Which of 12 crystals of space group I4/mmm has a density of 4.602 g/cm³, within 0.400 g/cm³? I calculate the density one candidate at a time with LDA in the unnamed code.

Below, I list the known mean atomic mass of every candidate.

```
candidate  mean atomic mass (u)
ZnC2                       29.8
Ca                         40.1
Cd3Pd                     110.9
YOs2Si2                   105.1
YPd2P2                     72.7
BaAg2As2                  100.6
Na3Hg                      67.4
HfH2                       60.2
Al                         27.0
AlAu2                     140.3
LaIr2Si2                  115.9
SnC2                       47.6
```

Within crystals of space group I4/mmm, earlier results link a higher mean atomic mass to a higher density in most cases. I let this steer the search. First, YPd2P2: 7.705 g/cm³. Above the target, so the next candidate should have a lower mean atomic mass. SnC2, at 47.6 u, gives 4.719 g/cm³. This crystal fits the requirement. Search complete.